We want to find the biaxial strain in the (001) plane at which the in-plane stress of NaH (rock salt) reaches 0.29 GPa, within 0.05 GPa. To answer this, we run calculations with PBEsol in VASP 6.6.1. Only the settings -1, -0.5, +0.5 and +1 % are open to us for calculations.

We begin with a run at −1 %, which gives −0.57 GPa.
The current value is too low, and more stretching needs more tensile stress. The next setting is therefore −0.5 %. It returns −0.28 GPa.
We fit a straight line to the last two runs and find the target at roughly +0.48 %. Running at +0.5 %, the nearest available setting, gives 0.26 GPa.
This meets the target of 0.29 GPa within the tolerance, and the search finishes after three runs.